Among 8 films with (111) faces that contain platinum, we look for one with a net spin moment per atom of 1.772 μB, within 0.030 μB. The net spin moment per atom is calculated with r2SCAN using the unnamed plane-wave code, for one candidate after another. The following table shows the mean nearest-neighbour distance of the candidates, as found in earlier calculations.

```
candidate        crystal structure                     film  mean nearest-neighbour distance (Å)
Ti2Co3Pt15(111)                  –  11 Å, Ti at the surface                                 2.68
GdPt3(111)              Cu3Au type                    7.1 Å                                 2.87
VPt3(111)               Cu3Au type                   13.6 Å                                 2.69
MnPt3(111)              Cu3Au type                    9.1 Å                                 2.73
Zn2Co3Pt15(111)                  –  11 Å, Zn at the surface                                 2.69
Fe2Co3Pt15(111)                  –  11 Å, Fe at the surface                                 2.69
GdScPt6(111)                     –   9 Å, Sc at the surface                                 2.81
CoPt3(111)                       –  11 Å, Co at the surface                                 2.69
```

Earlier results for films with (111) faces that contain platinum show that those with a larger mean nearest-neighbour distance mostly have a larger net spin moment per atom, and this guides the choice of candidates. We begin with GdScPt6(111). Its net spin moment per atom comes out as 0.881 μB. Below the target: a larger mean nearest-neighbour distance is needed, and GdPt3(111), at 2.87 Å, gives 1.761 μB. This matches the target within the tolerance, so this crystal is the one we were looking for.